# Screening arsenic-doped crystals that contain tellurium for a target maximum gap near the Fermi level

Among 12 arsenic-doped crystals that contain tellurium, the aim is a maximum gap near the Fermi level of 1.82 eV within 0.07 eV. Candidates are calculated one after another with r2SCAN in VASP 6.6.1.

The table below lists the distance to the site's neighbours of each candidate, taken from earlier calculations.

| candidate | crystal structure | defect | mean distance to neighbours (Å) |
|---|---|---|---|
| MgTe | wurtzite | As-doped, cell of 36 atoms | 2.6222 |
| PbPTe3 | – | As-doped, sheet, cell of 30 atoms | 2.5402 |
| Cd2TeSe | R3m | As-doped, cell of 28 atoms | 2.5893 |
| Ge2TeSe | R3m | As-doped, cell of 28 atoms | 2.8399 |
| HgTe | zinc blende | As-doped, cell of 32 atoms | 2.8302 |
| Mg2TeSe | Pmn2_1 | As-doped, cell of 32 atoms | 2.6269 |
| ZnTe | zinc blende | As-doped, cell of 32 atoms | 2.4076 |
| Be4Te3Se | P-43m | As-doped, cell of 32 atoms | 2.2288 |
| Zn2TeSe | R3m | As-doped, cell of 28 atoms | 2.3971 |
| Sb4Te3Se3 | – | As-doped, sheet, cell of 20 atoms | 3.0388 |
| Li2Cu2TeSe | P4mm | As-doped, cell of 24 atoms | 2.6134 |
| MgZnTe2 | P-4m2 | As-doped, cell of 32 atoms | 2.4928 |

Since earlier results for arsenic-doped crystals that contain tellurium show a smaller maximum gap near the Fermi level mostly where the distance to the site's neighbours is larger, the candidates are chosen with this in mind. First comes As-doped MgTe, whose maximum gap near the Fermi level comes out as 2.90 eV. The next candidate, As-doped Ge2TeSe, has a larger distance to the site's neighbours (2.8399 Å), as the last result was too high. It gives 0.43 eV. From a linear estimate through the last two results, the target lies near a distance to the site's neighbours of 2.7174 Å. The closest remaining candidate is As-doped Mg2TeSe, at 2.6269 Å, which gives 1.88 eV. Since the result falls within the tolerance of the target, this crystal is the answer and the search ends.